This part of the data set asks at which share of Ti replaced by Mn the lattice parameter a of TiRu (CsCl type) reaches 3.057 Å, within 0.001 Å. The answer comes from calculations with MACE-MPA-0 in MACE. Calculations exist at 0, 6.25, 12.5 and 25 %. Settings in between were not run.

The search starts at 6.25 %, where the result is 3.072 Å. This is too high. With one run it is not yet clear which way to go, so a second run is made at 0 %. It gives 3.077 Å. A linear estimate from the last two runs gives about 25.0 %. The next run is therefore at 25 %, the nearest available setting, and the result is 3.057 Å. That lies close enough to the target of 3.057 Å, so no further runs are needed.